Crystals that contain copper: screening for a target effective electron mass

Among 13 crystals that contain copper, a crystal with an effective electron mass of 0.402 mₑ is sought, within a tolerance of 0.040 mₑ. Each candidate is calculated in turn, with mBJ in VASP 6.6.1. The geometries were not relaxed in these calculations but taken from an earlier relaxation with r2SCAN.

Earlier calculations provide the band gap for every candidate, as given in the following table.

\begin{tabular}{lr}
\hline
candidate & band gap (eV) \\
\hline
Lu4Cu4Se7S (Imm2) & 1.87 \\
CuAgSe (Cmcm) & 0.34 \\
Al2Cu2TeS3 (C2) & 1.89 \\
Al2CuAgO4 (P-6m2) & 1.02 \\
Cu2B2SeS3 (C2) & 2.15 \\
AlCuF4 (P-43m) & 1.81 \\
Li3Cu5O4 (C2) & 1.58 \\
Cu2PbO2 (I4\_1/amd) & 0.81 \\
CsCuO (I4/mmm) & 1.82 \\
KCuO (I4/mmm) & 2.10 \\
RbCuO (I4/mmm) & 2.01 \\
ZrZnCu2Se3S (P1) & 1.12 \\
CuAg7O4 (R-3m) & 0.60 \\
\hline
\end{tabular}

Previous results for crystals that contain copper point to an opposing tendency, namely that a larger band gap mostly accompanies a smaller effective electron mass. This informs the choice.

The first calculation, for Al2Cu2TeS3, yielded 0.321 mₑ.

As the value is too low, the search moved to a smaller band gap, choosing AlCuF4 (1.81 eV). The calculation gave 0.683 mₑ.

Too high. Following the rule of thumb, Lu4Cu4Se7S was chosen next for its larger band gap of 1.87 eV, and it gave 0.339 mₑ.

Too low. Following the rule of thumb, CsCuO was chosen next for its smaller band gap of 1.82 eV, and it gave 0.433 mₑ.

The result matches the target of 0.402 mₑ, so this is the crystal that was looked for. The search took four runs.